What we set out to find was the biaxial strain in the (010) plane that brought the effective electron mass of MgTa2SnO8 (Amm2) to 1.01 mₑ within 0.01 mₑ, using PBE calculations in CP2K. Only the settings -1, -0.5, 0, +0.5 and +1 % are admissible for the calculations.

The first run, at +0.5 %, gave 1.05 mₑ. The value so far was too high. One point could not tell us the direction, so a second run at 0 % was needed, and it gave 1.03 mₑ. We drew a straight line through the last two points, which hit the target near -0.50 %. We ran at -0.5 %, the closest setting we had, and got 1.01 mₑ. So we had hit the target within the tolerance and stopped.